We seek, among 14 crystals that contain tellurium, a crystal whose band gap equals 1.928 eV to within 0.100 eV. Each candidate is computed in turn with r2SCANh in VASP. Geometry relaxation had been carried out with PBE before these calculations.

Below, the candidates are listed with their known mean atomic mass.

```
candidate      structure  mean atomic mass (u)
Sc2PbTe4            Pnma                115.36
CsCaYTe3            Cmcm                107.45
Zn2Cd2Te3Se          R3m                102.17
RbCaYTe3            Cmcm                 99.54
Zn2TeSe             P3m1                 84.33
Mn4TeSe3            Pmm2                 73.03
Hg4Te3Se           P-43m                158.02
ZnCdTe2            P-4m2                108.25
SiTeS         I2_12_12_1                 62.58
KNaTe2H2              Pm                 53.22
HgTe         zinc blende                164.09
Hg2TeSe            P-4m2                151.94
Ba2WTeO8             I-4                 59.51
Y4Sb2Te3           P-43m                109.10
```

Earlier results for crystals that contain tellurium indicate that those with a higher mean atomic mass mostly have a smaller band gap, which is used to guide the search.

Starting with Zn2TeSe yields 1.496 eV. Next is Mn4TeSe3, whose mean atomic mass of 73.03 u is lower. Its result is 1.679 eV. The linear estimate for mean atomic mass is about 57.65 u. Of the remaining candidates, Ba2WTeO8 (59.51 u) is nearest and returns 4.580 eV. Linear estimation from the latest pair suggests a mean atomic mass near 71.87 u, so SiTeS (62.58 u) is next, yielding 1.994 eV. With this, the crystal sought is found after four runs.